To find which of 8 films with (101) faces has an electron affinity of 4.284 eV within 0.100 eV, candidates are calculated singly with HSE06@PBE in GPAW. Geometries were taken from a prior relaxation with PBE.

For each candidate, the band gap is known from earlier calculations:

```json
[
  {"candidate": "HfO2(101)", "crystal structure": "P4_2/nmc", "film": "11.9 Å", "band gap (eV)": 5.99},
  {"candidate": "KInTe2(101)", "crystal structure": "I4/mcm", "film": "5.7 Å", "band gap (eV)": 2.48},
  {"candidate": "ZnIn2Se4(101)", "crystal structure": "I-42m", "film": "10.5 Å", "band gap (eV)": 1.81},
  {"candidate": "Bi2SeO2(101)", "crystal structure": "I4/mmm", "film": "11.2 Å", "band gap (eV)": 2.06},
  {"candidate": "Bi2SO2(101)", "crystal structure": "I4/mmm", "film": "3.7 Å", "band gap (eV)": 2.56},
  {"candidate": "In2CdSe4(101)", "crystal structure": "I-42m", "film": "5.3 Å", "band gap (eV)": 2.15},
  {"candidate": "Cs2SnI4Br2(101)", "crystal structure": "I4/mmm", "film": "13.6 Å", "band gap (eV)": 1.40},
  {"candidate": "SnO2(101)", "crystal structure": "rutile", "film": "10.8 Å", "band gap (eV)": 1.99}
]
```

Earlier data on films with (101) faces show that the electron affinity is mostly smaller where the band gap is larger. This holds for films with (101) faces and directs the search.

The first candidate is SnO2(101), with an electron affinity of 6.592 eV.

This is too high, so a crystal with a larger band gap is next: KInTe2(101), at 2.48 eV. It gives 2.434 eV.

A linear estimate from the last two results gives a band gap of about 2.26 eV. Of the remaining candidates, In2CdSe4(101) (2.15 eV) is closest. It yields 4.332 eV.

This crystal satisfies the target, and no further candidates are needed.